Searching crystals that contain phosphorus for a target formation energy

To find which of 13 crystals that contain phosphorus reaches a formation energy of -0.19 eV/atom within 0.04 eV/atom, calculations with PET-MAD-S 1.6+D3(BJ) in UPET 0.3.1 are made candidate by candidate. The table below summarises the volume per atom of the candidates, known from earlier calculations.

```
candidate     structure  volume per atom (Å³)
Al2InP2N           P3m1                 18.37
ZrPI               P3m1                 27.67
Al6Sb2As3P         Pmm2                 24.19
Al2In2SbAsP2       Pmm2                 25.30
K5AuAsP          P6_3mc                 32.36
SnPI                 Cm                 30.76
AsPTe3             P2/m                 26.85
TaNbP2               Pc                 15.58
AlIn5P6              Pm                 24.42
AuPF4              Cmmm                 15.16
In6As5P            P3m1                 27.54
Al7Sb4P3            R3m                 25.06
TaNbP2             Imm2                 15.57
```

Among crystals that contain phosphorus, a larger volume per atom has mostly gone with a higher formation energy in earlier results, and this guides the search.

First comes AsPTe3, with a formation energy of 0.08 eV/atom. Too high a result calls for a smaller volume per atom, and Al6Sb2As3P, with 24.19 Å³, gives -0.46 eV/atom. By a linear estimate from the last two results, the target corresponds to a volume per atom of about 25.52 Å³. The closest remaining candidate, Al2In2SbAsP2 at 25.30 Å³, gives -0.39 eV/atom. The search ends here without a suitable crystal. Its guiding rule, applied to the results obtained so far, points to a volume per atom between 25.30 Å³ and 26.85 Å³, yet no remaining candidate lies in this interval. Closest was Al2In2SbAsP2, with -0.39 eV/atom.